The question here is at which share of In replaced by Al the Poisson's ratio of In6As5P (Cm) comes to 0.2645, to within 0.0006. Calculations with PET-OMat-S in UPET are used to find it. Keep in mind that runs are possible at 0, 33.3, 66.7, 83.3 and 100 % and at no other settings.

Our starting point is 83.3 %. There the result is 0.2581.

This is too low, and a single run does not tell us which way to go, so we make a second run at 66.7 %. It gives 0.2642. This is within the tolerance, so the search ends here.